At which share of Ga replaced by In does the mean nearest-neighbour distance of AlGa5Se6 (single layer) come to 2.49 Å, within 0.01 Å? To answer this, PBE calculations are run in VASP at several settings. Only the settings 0, 20, 60, 80 and 100 % can be computed.

The starting point is 60 %, and the result there is 2.52 Å. The result lies above the target. With only one run, the direction is not yet known, so the next run is placed at 80 %. It gives 2.54 Å.

From the last two runs, a linear estimate puts the target at about 30 %. The run is made at 20 %, the nearest available setting, and gives 2.49 Å. This value matches 2.49 Å within the tolerance, which ends the search.